The search covers 11 crystals of two elements, with a target density of 6.9 g/cm³ and a tolerance of 0.5 g/cm³. Calculations are made with HISS in the unnamed code, one candidate at a time.

The candidates are listed with their known mean atomic mass.

\begin{tabular}{lrr}
\hline
candidate & structure & mean atomic mass (u) \\
\hline
Mg2Ge3 & C2/m & 53.3 \\
AlN & wurtzite & 20.5 \\
GaSb & rock salt & 95.7 \\
GaP & rock salt & 50.3 \\
PbTe & rock salt & 167.4 \\
Mg2C3 & C2/m & 16.9 \\
Ti2N & rutile & 36.6 \\
HfMo2 & cubic Laves & 123.5 \\
TaN & rock salt & 97.5 \\
Zr2N & Pnnm & 65.5 \\
VW3 & Fm-3m & 150.6 \\
\hline
\end{tabular}

Among crystals of two elements, a higher mean atomic mass has mostly been found together with a higher density in earlier calculations, and the search is guided accordingly.

The first candidate is VW3, with a density of 16.7 g/cm³. This is too high, so a crystal with a lower mean atomic mass is taken next: GaP, with 50.3 u. It gives 5.1 g/cm³. The linear estimate based on the last two results is a mean atomic mass of 65.9 u. Zr2N, with 65.5 u, is the closest candidate left, and 6.8 g/cm³ is obtained. The crystal sought is thus identified after three runs.